### Films that contain carbon: search by work function

The goal is a work function of 3.5 eV, within 0.1 eV, among 10 films that contain carbon. We calculate candidates one by one with PBE in GPAW 26.7.0. Earlier calculations give the mean nearest-neighbour distance for every candidate, as the following table shows.

```
candidate,crystal structure,film,mean nearest-neighbour distance (Å)
HfTaC2(110),P4/mmm,4.6 Å,2.211
Si6GeC(010),Cm,5.6 Å,2.107
TiNbC(11-20),P3m1,7.7 Å,2.079
FeBC(10-10),P6_3mc,9.4 Å,1.742
ZrHfC2(110),P4/mmm,7.0 Å,2.283
HfTa2C3(10-10),P-3m1,8.3 Å,2.096
Ta2NbC3(110),I4/mmm,9.0 Å,2.140
SiC(010),Cm,8.4 Å,1.722
Ta3W2C5(11-20),–,"8 Å, W at the surface",2.130
Zr2CN(11-20),R-3m,9.9 Å,2.226
```

Earlier results for films that contain carbon show that those with a larger mean nearest-neighbour distance mostly have a smaller work function. We use this to guide the choice. For Ta3W2C5(11-20), the first candidate, we get 4.6 eV. Since the value is too high, we try Zr2CN(11-20), which has a larger mean nearest-neighbour distance (2.226 Å). It gives 3.1 eV. Fitting a straight line to the last two results gives about 2.200 Å for the mean nearest-neighbour distance. The closest candidate left is HfTaC2(110) (2.211 Å), which yields 3.1 eV. We need a higher result, so we take Ta2NbC3(110), with a smaller mean nearest-neighbour distance of 2.140 Å. The calculation gives 3.5 eV. This crystal meets the target of 3.5 eV, so the search ends after four runs.